This brief seeks the share of Ca replaced by Cd that brings the longitudinal speed of sound of CaF2 (fluorite) to 5.5 km/s within 0.1 km/s, using PET-OMAD-S in UPET 0.3.1. The choice of setting is confined to 0, 25, 50, 75 and 100 %.

At 0 %, the first result is 6.6 km/s. The first run used a setting at one end of the available range, and its value was too high. Only settings on one side therefore remain, and the next is 25 %, which gives 6.0 km/s. From the last two runs, a linear estimate places the target at roughly 46 %. The run at 50 %, the nearest setting, yields 5.5 km/s. This is within the tolerance, so the search ends.